The effective hole mass should be 0.53 mₑ, within 0.03 mₑ. Candidates: 9 crystals that contain sulfur, calculated in turn with PBE+D3(BJ) in the unnamed code. The table lists the minimum direct gap of each candidate, taken from earlier calculations.

| candidate | structure | minimum direct gap (eV) |
|---|---|---|
| In8Se7S | Cm | 0.3 |
| WTeS | Cm | 1.4 |
| Zr4Se3S5 | Cm | 0.6 |
| WMoTe2S2 | P3m1 | 1.4 |
| MoS2 | P6_3/mmc | 1.7 |
| Sc2SeS2 | P-3m1 | 1.6 |
| Sn3Se2S4 | P-1 | 1.1 |
| Lu2SeS2 | P-3m1 | 1.9 |
| Al8Se5S3 | Pm | 1.2 |

Earlier results for crystals that contain sulfur show that those with a larger minimum direct gap mostly have a larger effective hole mass. This guides the choice of the next candidate.

MoS2 is calculated first and gives 0.71 mₑ.

Too high. WTeS, whose minimum direct gap is 1.4 eV, is smaller in minimum direct gap and gives 1.08 mₑ.

WTeS went the wrong way despite its minimum direct gap, so the minimum direct gap alone does not decide. Continuing. To bring the value down, Zr4Se3S5 is chosen for its smaller minimum direct gap (0.6 eV). Result: 0.54 mₑ.

This crystal matches the target within the tolerance, which ends the search after three runs.